The aim is to find the biaxial strain in the (001) plane at which GdScO3 (Pnma) has a density of 6.416 g/cm³ to within 0.010 g/cm³, using PBE in VASP 6.6.1. Only 0, +1, +2 and +3 % can be used as settings for the runs.

A first calculation at 0 % yields 6.492 g/cm³. The current value is too high. As stretching a crystal usually lowers its density, +1 % is the sensible next step, and it gives 6.415 g/cm³. That is within the tolerance of the target, so the search stops here.